The aim here is to find the shear strain ε_xy that gives KZnF3 (cubic perovskite) an energy above the undeformed crystal of 1.6 meV/atom, within 0.1 meV/atom. I ran the calculations with PBE in the unnamed plane-wave code. The available settings are +0.33, +0.67, +1, +1.33, +1.67 and +2 %. No runs are possible between or beyond these values.

The first run, at +0.67 %, gave 0.3 meV/atom. At this point the result was too low. It is known that the energy rises as the crystal is deformed further, and that told me which side to search on. The next setting was +1.67 %, with a result of 1.6 meV/atom. Since this lies within the tolerance, no further runs were needed. The search took two runs in total.